The aim is to find the shear strain between [001] and [100] at which the mean nearest-neighbour distance of FeCoNiPd (Pmmm) reaches 2.5489 Å, to within 0.0020 Å. This is answered with EAM calculations in LAMMPS. Runs may be carried out at 0, +1.2, +2.4 and +3.6 %, and at no other settings.

Starting at +2.4 % yields 2.5643 Å.
The value is too high. With only one point there is no indication of direction, so a second run follows at 0 %, giving 2.5896 Å.
Fitting a straight line to the last two results puts the target at roughly +3.9 %. The closest setting that can be used is +3.6 %, and it gives 2.5487 Å.
This run, at +3.6 %, gives 2.5487 Å, which is close enough to 2.5489 Å. The search took three runs.